Which of 15 crystals of space group C2/m that contain oxygen has a transverse speed of sound of 2.85 km/s, give or take 0.07 km/s? To answer this, we calculate the transverse speed of sound of one candidate after another, using r2SCAN in the unnamed plane-wave code. Before starting, we gather the volume per atom of each candidate from earlier calculations in the following table.

```
candidate   volume per atom (Å³)
InAu7O4                     18.6
Sc2InCu3O6                  13.1
MgNb2O6                     12.4
Mg2ZnHg3O6                  13.4
V2Cd2O7                     14.1
LaGa2Ag3O6                  14.0
Ca2MgHg3O6                  15.8
Li3Ag5O4                    14.7
MgTa2O6                     12.4
ZnSnO3                      12.2
BaMg2Hg3O6                  16.0
CaMg2Hg3O6                  14.5
Rb2CuAuO2                   25.5
Mg2CdHg3O6                  14.3
Cs2CuAuO2                   28.2
```

Earlier results for crystals of space group C2/m that contain oxygen show that those with a larger volume per atom mostly have a lower transverse speed of sound, and we use this to guide the choice of candidates.

We begin the search with BaMg2Hg3O6, obtaining a transverse speed of sound of 1.85 km/s. Too low. A crystal with a smaller volume per atom should bring us closer, so we try ZnSnO3 with 12.2 Å³, which gives 2.83 km/s. This crystal is therefore the one we were looking for, and the search ends here.